At which strain along [100] under uniaxial stress does the band gap of ZrTi3O8 (Cm) reach 2.694 eV, within 0.006 eV? We answer this with r2SCAN+rVV10 calculations in VASP. Before these calculations, we relax the crystal structures with PBEsol. We can run the calculation only at 0, +1, +2 and +3 %.

At 0 %, the starting point, the calculation yields 2.668 eV. The search begins at one end of the available settings. The result lies below the target, which points the search inward. The run with +1 % follows and gives 2.696 eV. With this value inside the tolerance, the search stops. It takes two runs in all. An interpolation between the runs puts the exact value of 2.694 eV near +0.93 %.